**Finding a target minimum direct gap among crystals of two elements**

This section describes a search among 11 crystals of two elements for a minimum direct gap of 5.7 eV, allowing 0.1 eV. Candidates are calculated one at a time with HLE17 in VASP. The geometries entering these calculations come from an earlier relaxation with r2SCAN.

As a guide, the following table lists the known mean atomic mass of each candidate.

\begin{tabular}{lr}
\hline
candidate & mean atomic mass (u) \\
\hline
Si11Ge (P3m1) & 31.8 \\
SiSn (P-6m2) & 73.4 \\
MgC2 (rutile) & 16.1 \\
Mg2C3 (Pnnm) & 16.9 \\
AlAs (P4\_2/mnm) & 51.0 \\
SiC (P6\_3mc) & 20.0 \\
TiO2 (I4\_1/amd) & 26.6 \\
SiSe2 (C222\_1) & 62.0 \\
MgO (rock salt) & 20.2 \\
MoN2 (P6\_3/mmc) & 41.3 \\
Si11Sn (P3m1) & 35.6 \\
\hline
\end{tabular}

For crystals of two elements, earlier results indicate that the minimum direct gap is mostly smaller where the mean atomic mass is higher. The choice of candidates follows this trend.

The search opens with SiSe2, which gives 2.3 eV. We are below the target, so a crystal with a lower mean atomic mass comes next. For MgO, with 20.2 u, the value is 5.6 eV. This is close enough to the target of 5.7 eV, so this is the crystal we set out to find.